Finding a crystal with a target Debye temperature among crystals of three elements

We have 11 crystals of three elements and want one with a Debye temperature of 136.02 K, give or take 20.00 K. Each candidate gets its own SevenNet-l3i5 calculation in SevenNet 0.13.0. Earlier work has calculated the volume per atom for all candidates. The table lists them.

```
candidate              volume per atom (Å³)
CeZr3O8 (Pm-3m)                       11.91
Al3InO6 (R-3)                         10.37
Zr3InN4 (Pm-3m)                       12.56
Al2Cl3F3 (Fmmm)                       17.59
TaNbC2 (P4/mmm)                       11.33
CuGeP2 (I-42d)                        19.15
AlIn3Bi4 (P-43m)                      38.88
AlInAu (half-Heusler)                 21.82
Fe2BiP (P-6m2)                        16.06
PtIrW2 (Pmm2)                         15.38
ZnGeH6 (R-3)                          10.31
```

Earlier data on crystals of three elements suggest that the volume per atom and the Debye temperature move apart: a larger volume per atom mostly comes with a lower Debye temperature. The choice of candidates follows this.

1. AlIn3Bi4 goes first, with a Debye temperature of 115.75 K.
2. To raise the value, we try AlInAu, with a volume per atom of 21.82 Å³, which is smaller. It returns 129.88 K.

That matches the target of 136.02 K, and the search ends after two runs.